We look for the biaxial strain in its plane at which the band gap of AlPN2 (single layer) reaches 1.331 eV, within 0.030 eV, and answer this with PBE calculations in PySCF 2.15.1. We restrict the search to -0.8, 0, +0.8 and +1.6 %, since the setup allows runs at these settings only.

The first result is 1.532 eV, at 0 %.

Since the value is too high and one point gives no direction, we make a second run at +1.6 %. It yields 1.239 eV.

The last two runs define a straight line that meets the target at roughly +1.10 %. We take +0.8 %, the nearest available setting, and obtain 1.392 eV.

The target of 1.331 eV lies between the results for +0.8 % and +1.6 %, two neighbouring settings, but neither result falls within the tolerance. The closest is +0.8 %, with 1.392 eV. A straight line between the two results reaches the target at about +1.12 %.